Target: a band gap of 1.139 eV, give or take 0.100 eV. Candidates: 9 crystals that contain tin. Method: PBE in CP2K, one crystal per run. Before these calculations, the structures had been relaxed with PBEsol. For each candidate we already have the mean atomic mass:

```
candidate              mean atomic mass (u)
ZrHfSn2O8 (Pm)                         52.9
SiSn3O8 (C2/m)                         42.7
HfSnTe4 (Imma)                        134.6
AuPtSn8 (C222)                        134.2
Ga2Au4Sn4BiSb (P-42m)                 144.4
NbSn2SbO6 (Amm2)                       54.8
HfSnO4 (P2_1/m)                        60.2
Ba3Ti2SnO9 (Pmm2)                      51.4
CdSn5O6 (Cm)                           66.8
```

Earlier results for crystals that contain tin show that those with a higher mean atomic mass mostly have a smaller band gap. That guides the choice here. Starting with HfSnTe4, we get a band gap of 0.000 eV. The value falls short. A lower mean atomic mass should help, so CdSn5O6, at 66.8 u. It gives 0.460 eV. Since that is too low, we pick a crystal with a lower mean atomic mass, namely SiSn3O8 at 42.7 u. It gives 1.199 eV. So this is the crystal we were looking for.